### Finding the shear strain between [001] and [010] that gives AlGaIn4P6 (Cm) a chosen band gap

Suppose we need the band gap of AlGaIn4P6 (Cm) to be 0.935 eV, within 0.004 eV. We find the shear strain between [001] and [010] that achieves this by calculating with PBEsol in VASP at one setting after another. Keep in mind that the search is limited to the settings 0, +1.12, +2.25 and +3.38 %, because runs can only be carried out at these.

We begin at 0 % and obtain 0.963 eV. We started at the edge of the range of settings. That result was too high, which left only the settings on one side as candidates. Of these, +1.12 % came next, with a result of 0.937 eV. This result meets the target within the tolerance, so we stopped the search at this point.